We search for the share of F replaced by H that brings the Debye temperature of LiF (rock salt) to 1106 K. The tolerance is 20 K. All runs use PET-OMAD-S in UPET 0.3.1. We can run at 0, 33.3, 50, 83.3 and 100 %. No other settings are possible.

A run at 50 % comes first. It gives 886 K. The value is below the target. The direction is not yet known, so a second run follows at 83.3 %. It gives 1016 K. The last step went the right way but not far enough. The next run goes further, to 100 %. It gives 1099 K. The target of 1106 K is reached at 100 %, where the value is 1099 K.